Using VASP with r2SCAN, we locate the share of Zn replaced by Ag at which LiZn3 (P6_3/mmc) reaches a lattice parameter a of 5.4525 Å to within 0.0010 Å. The available settings are limited to 0, 5.56, 8.33 and 16.67 %.

The first run, at 0 %, gives 5.4352 Å. The result at the extreme setting lies below the target, which leaves settings on a single side. Of these, 8.33 % is the next to run, and it returns 5.4552 Å. The target lies between the results at 0 % and 8.33 %, so we next run 5.56 %, which lies between them. It gives 5.4520 Å. This lies within the tolerance of the target, and the search ends here.